### Thickness of a film with (110) faces required for a target electron affinity in InAs (zinc blende)

This section determines the thickness of a film with (110) faces for which InAs (zinc blende) has an electron affinity of 4.354 eV, with a tolerance of 0.040 eV. The calculations were done with Quantum ESPRESSO at the PBE level. Only the settings 4.4, 8.7, 13.1 and 17.5 Å can be run.

Run 1 at 8.7 Å gives 4.124 eV. Too low. With a single point the direction is undetermined, so 13.1 Å is tried next and gives 4.364 eV. The result is within the tolerance, so no further runs are needed. Total: two runs.